### The pressure that gives AlMoN2 (P-3m1) a chosen volume per atom

For AlMoN2 (P-3m1), the volume per atom depends on pressure. The aim is a value of 8.937 Å³, within 0.008 Å³. The calculations are done with PBEsol in VASP. The settings at which a calculation may be performed are restricted to 0, 1.5, 3 and 6 GPa.

The search begins at 0 GPa. There the value is 9.107 Å³. So far the result was too high. It is known that pressure lowers the volume per atom. That pointed to 3 GPa as the next setting. The run gave 9.021 Å³. A straight line through the last two runs reaches the target at about 5.9 GPa. The nearest available setting is 6 GPa. It gives 8.938 Å³. The target is 8.937 Å³, and this is within the tolerance. We stop here.